### Adjusting strain along [001] under uniaxial stress to reach a chosen maximum zone-centre phonon frequency without LO shift in C (diamond)

I wanted to find the strain along [001] under uniaxial stress at which the maximum zone-centre phonon frequency without LO shift of C (diamond) reaches 1428.0 cm⁻¹, within 3.0 cm⁻¹, using non-SCC DFTB calculations in DFTB+. Only the settings -3, -2, -1 and 0 % are open to me for calculations.

The first run, at -1 %, gave 1388.3 cm⁻¹. With the value too low and only one run done, I chose -2 % as a probe. It gave 1409.0 cm⁻¹. The linear estimate from the two latest runs is -2.9 %. Taking the nearest setting, -3 %, I obtained 1428.4 cm⁻¹. The result lies within the tolerance of the target, so no further runs are needed.

For reference, I collect every run from this section below, in the order they were carried out.

```
strain (%)  max. phonon at Γ, no LO shift (cm⁻¹)
-1                                        1388.3
-2                                        1409.0
-3                                        1428.4
```